### Crystals that contain cobalt: locating a target density

Exercise: which of 11 crystals that contain cobalt has a density of 5.8 g/cm³, within 0.4 g/cm³? The density is calculated one candidate at a time with SevenNet-0 in SevenNet.

The mean atomic mass is already known for each candidate:

```
candidate             mean atomic mass (u)
Al2Co (P-3m1)                         37.6
CoNi3Si4 (R3)                         43.4
Co5Pd (R32)                           66.8
Co2PtIr (C2/m)                       126.3
Mn2Co3Ni3 (P4mm)                      57.8
AlGaCoRu (P4mm)                       64.2
Ta3Co3SiGe2 (P-6)                     99.2
CoNi3Pt8 (Pm-3m)                     149.6
Ti2Co5NiW2 (P4/mmm)                   81.7
Al2CoNi (P4/mmm)                      42.9
Ti4Co3Ni5Sn4 (P-43m)                  71.0
```

For crystals that contain cobalt, earlier results indicate that the density is mostly higher where the mean atomic mass is higher. The choice of candidates follows this trend.

Start with Ta3Co3SiGe2. The result is 11.8 g/cm³.

The result exceeds the target. We therefore choose Al2CoNi, whose mean atomic mass is lower (42.9 u), and obtain 6.0 g/cm³.

This crystal is the one sought, and the search ends.